For Al4Se3S (P3m1), the biaxial strain in the (0001) plane is sought at which the minimum direct gap comes to 2.03 eV within 0.04 eV. The runs use RPBE+D3+SOC in GPAW 26.7.0. Before these calculations, the structures had been relaxed with PBE+D3(BJ). Calculations are available only at the following settings: -0.8, 0, +0.8 and +1.6 %.

At 0 %, the first run yields 2.33 eV.

The result lies above the target, and one run cannot show which way to move. The run at -0.8 % gives 2.43 eV.

The change moved away from the target. A run on the other side, at +0.8 %, gives 2.14 eV.

Drawing a straight line through the last two results puts the target near +1.41 %. At +1.6 %, the nearest setting, the value is 1.96 eV.

The target of 2.03 eV falls between the results for +0.8 % and +1.6 %, which are neighbours among the available settings. Neither result is within the tolerance, so the search ends without a match. The nearest value, 1.96 eV, comes from +1.6 %, and linear interpolation places the target at about +1.29 %.